This memo tracks a search: for BaSrTi2O6 (Fm-3m), what strain along [111] under uniaxial stress brings the mean nearest-neighbour distance to 2.1277 Å within 0.0010 Å? Each run uses rigid-ion Morse in LAMMPS. We can run the calculations at -4.5, -3, -1.5 and 0 % and at no other settings.

Starting point: -1.5 %, which gives 2.1368 Å. So far the result is too high. We know that stretching a crystal usually moves its atoms apart, so that points to -4.5 % as the next setting. It gives 2.1189 Å. A linear estimate from the last two points puts the target near -3.0 %, so we run the closest setting, -3 %, and get 2.1275 Å. Close enough to the target of 2.1277 Å, so we are done after three runs.